**Tuning the density of Sn2Se3S (P3m1) by pressure**

At which pressure does Sn2Se3S (P3m1) have a density of 5.71 g/cm³, within 0.04 g/cm³? This is determined with PBE+D3(BJ) calculations in GPAW. Only the following settings are available for runs: 0, 1.5, 3, 4.5 and 6 GPa.

At 1.5 GPa, the result is 5.93 g/cm³. Pressure raises the density. As the value is too high, 0 GPa is the next setting to try. It gives 5.68 g/cm³. The target is met within the tolerance, which ends the search. By interpolation, the setting for exactly 5.71 g/cm³ is about 0.18 GPa.